The aim is to find the biaxial strain in the (0001) plane at which TcN (NiAs type) has a Fermi velocity of 6.2 ×10⁵ m/s, to within 0.1 ×10⁵ m/s. Runs are made with PBE in CP2K. The calculations are limited to -1.2, 0, +1.2 and +2.4 %, and no other settings are possible.

We start at +1.2 % and obtain 5.5 ×10⁵ m/s.

This is too low, and one run does not show which way to go, so a second run is made at -1.2 %. It gives 6.2 ×10⁵ m/s. With this, the target 6.2 ×10⁵ m/s is met within the tolerance. The search is complete.